Which crystal should we pick? The candidates are 9 crystals of three elements. The goal is an effective electron mass of 0.350 mₑ, within 0.008 mₑ. We compute the effective electron mass of each candidate separately, with WC in ABINIT. Keep in mind where the structures come from. They were relaxed earlier with r2SCAN.

From earlier calculations, we have the following values of band gap.

\begin{tabular}{lrr}
\hline
candidate & structure & band gap (eV) \\
\hline
HfSnO3 & cubic perovskite & 1.718 \\
MgZn3O4 & P3m1 & 1.107 \\
CsAu3S2 & P-3m1 & 2.015 \\
CsLi3S2 & P-3m1 & 2.616 \\
Si3SnO8 & C2/m & 3.390 \\
HfSiO4 & P-42\_1m & 3.068 \\
CsCu3S2 & P-3m1 & 1.564 \\
KPbCl3 & cubic perovskite & 1.946 \\
K3AuO & Pm-3m & 0.520 \\
\hline
\end{tabular}

Among crystals of three elements, a larger band gap mostly goes with a larger effective electron mass. This guides our choice.

We begin with HfSiO4. Its calculated effective electron mass is 1.490 mₑ. Since the value exceeds the target, the next candidate should have a smaller band gap. This is K3AuO, at 0.520 eV, which yields 0.348 mₑ. This crystal is the one we were looking for.